Among 11 crystals of three elements, the one with a degree of spin polarisation near the Fermi level of 69.5 %, within 4.0 %, was sought. The degree of spin polarisation near the Fermi level was calculated for one candidate at a time with PBE+U in VASP. The crystal structures had previously been relaxed with PBE. The candidates are listed below together with their known mean atomic mass.

```
candidate	mean atomic mass (u)
GaCuO2 (P3m1)	41.3
TiIn3O6 (R3)	48.8
MoGeO4 (Cmmm)	38.8
TiVO4 (I-4m2)	27.1
PrPd2Sb2 (I4/mmm)	119.5
SrRuO3 (cubic perovskite)	47.3
NbV2O6 (P-3m1)	32.3
Mn3Fe2O5 (R-3m)	35.6
Mn3Co2O5 (R-3m)	36.3
Ti2NbO6 (P-3m1)	31.6
VAuO2 (R-3m)	70.0
```

Among crystals of three elements, a higher mean atomic mass has been found in earlier results to go mostly with a lower degree of spin polarisation near the Fermi level, and the choice of candidates was guided accordingly.

The first candidate is VAuO2, whose degree of spin polarisation near the Fermi level was calculated as 88.4 %. This result is too high, so a candidate with a higher mean atomic mass was taken next: PrPd2Sb2, with a mean atomic mass of 119.5 u. It gave 71.5 %. Since the result corresponds to the target of 69.5 %, this crystal was taken as the one sought.